TaVO4 (Cmmm): choosing the strain along [001] under uniaxial stress to obtain a given density

The question is at which strain along [001] under uniaxial stress the density of TaVO4 (Cmmm) reaches 7.23 g/cm³, to within 0.01 g/cm³. Calculations with VASP at the PBE level are used to answer it. Calculations are, however, available only at -1.2, 0, +1.2 and +2.4 %, so the answer must be drawn from these settings alone.

Starting at 0 %, one obtains 7.26 g/cm³.

Because stretching a crystal usually lowers its density, a value that is too high indicates which side of the range to explore. The next run, at +2.4 %, yields 7.21 g/cm³.

On a linear estimate, the target should be met at approximately +1.4 %. The closest setting on offer is +1.2 %, and there the result is 7.23 g/cm³.

As this is within the tolerance of the target, the search is complete, having required three runs in all.